Calculations with PBEsol in VASP 6.6.1 determine at which biaxial strain in the (0001) plane the band gap of ScGaN2 (P3m1) comes to 2.185 eV within 0.050 eV. The available settings are limited to -3, -1.5, 0, +1.5 and +3 %.

The first run, at -1.5 %, gives 2.356 eV. The result lies above the target, so we probe 0 % to see which way the value moves. This run gives 2.152 eV. This lies within the tolerance of the target, and the search ends here. We interpolate between the calculated points and find that exactly 2.185 eV lies near -0.24 %.